Looking for the strain along [001] under uniaxial stress that puts the uniaxial stress of BaCaTi2O6 (P4/mmm) at 4.661 GPa to within 0.500 GPa, using PET-OMAD-S calculations in UPET 0.3.1. The available settings are limited to -2, -1, +1 and +2 %, and the answer must be sought among these.

At -1 % the first run comes out at -2.800 GPa.

+1 % is the next setting to try, since the current value is too low and more stretching needs more tensile stress. It comes out at 2.546 GPa.

The linear estimate says about +1.8 %. We ran the nearest available setting, +2 %, and got 4.899 GPa.

Close enough to 4.661 GPa, so we're done.

Here are all the runs from above, in the order they were made:

```
strain (%)  uniaxial stress (GPa)
-1                         -2.800
1                           2.546
2                           4.899
```